The search covers 16 crystals of space group P-42_1m, with the goal of a formation energy of -2.27 eV/atom within 0.10 eV/atom. One candidate at a time is calculated with PBEsol, run in VASP 6.6.1.

The table below gives the mean nearest-neighbour distance of each candidate, taken from earlier calculations.

| candidate | mean nearest-neighbour distance (Å) |
|---|---|
| Cu3Se2 | 2.420 |
| ZrHfO4 | 2.079 |
| TaVO4 | 1.968 |
| TiVO4 | 1.898 |
| Sr2MgSn2O7 | 2.042 |
| NbWO4 | 1.996 |
| Ag3Se2 | 2.609 |
| NaGe5 | 2.539 |
| MgS3 | 2.184 |
| YAgTe2 | 2.887 |
| Sr2MgPb2O7 | 2.081 |
| Au3Se2 | 2.581 |
| NaPb5 | 3.090 |
| TiWO4 | 1.962 |
| NbAlO4 | 1.883 |
| IrWO4 | 1.952 |

Previous work on crystals of space group P-42_1m indicates that a larger mean nearest-neighbour distance usually accompanies a higher formation energy. This relation helps decide which candidate to try next.

The first calculation, for NaPb5, yields a formation energy of 0.04 eV/atom. To bring the value down toward the target, we move to a smaller mean nearest-neighbour distance with Cu3Se2, whose mean nearest-neighbour distance is 2.420 Å. Its result is -0.14 eV/atom. As the result exceeds the target, we turn to a crystal with a smaller mean nearest-neighbour distance, namely NbAlO4 (1.883 Å), which yields -2.81 eV/atom. A straight line through the last two results puts the target at a mean nearest-neighbour distance of about 1.992 Å. Of the candidates left, NbWO4 (1.996 Å) comes nearest, and it gave -2.32 eV/atom. The result falls within the tolerance, so this crystal is the one sought, found after four runs.